Share of Cu replaced by Fe as a means of setting the density of PdCu3N (Pm-3m)

We seek the share of Cu replaced by Fe at which the density of PdCu3N (Pm-3m) equals 8.862 g/cm³ to within 0.030 g/cm³. The calculations use SevenNet-l3i5 as implemented in SevenNet 0.13.0. Runs are limited to 0, 66.7, 83.3 and 100 %, and no intermediate settings are available.

The first run, at 66.7 %, gives 8.541 g/cm³.

The value falls short of the target. Since one run alone does not indicate the direction, we try 0 % next and obtain 8.855 g/cm³. The deviation from the target is now within the tolerance. In all, two runs were made.